Selection of a crystal from crystals of space group P3m1 by its elastic constant C33

An elastic constant C33 of 46 GPa, with a tolerance of 10 GPa, is to be found among 14 crystals of space group P3m1. Each candidate is calculated separately with PET-OMat-S in UPET. The following table lists the previously calculated volume per atom of each candidate.

```
candidate    volume per atom (Å³)
TaWN                         12.8
Mg8Te3Se4S                   29.1
HgPbTeS                      35.9
Al2CS                        15.7
NiAgAu4Sn6                   22.7
BeCd2Te3                     31.6
Mg2Zn2SeS3                   22.5
Zn4Hg4SeS7                   23.9
CdPbSe2                      34.9
Pd2RuMo3Si3                  16.8
TiTa3N2                      13.2
Sc3Al2GaN6                   12.8
Co5Ni3SiGe3                  11.5
Al3As2P                      22.6
```

Earlier results for crystals of space group P3m1 indicate that those with a larger volume per atom mostly have a lower elastic constant C33, and the choice was guided by this. For Pd2RuMo3Si3, taken as the first candidate, 225 GPa is obtained. To bring the result down, Mg8Te3Se4S was tried, having a larger volume per atom of 29.1 Å³. It gives 62 GPa. A linear estimate from the last two results places the target near a volume per atom of 30.3 Å³. The closest remaining candidate is BeCd2Te3, at 31.6 Å³, which gives 81 GPa. Against expectation from volume per atom, the result for BeCd2Te3 is further off. Thus volume per atom is not all that counts, and the search proceeds. As the result is above the target, CdPbSe2 was chosen next for its larger volume per atom (34.9 Å³). This gives 50 GPa. This crystal meets the tolerance and is the one that was looked for.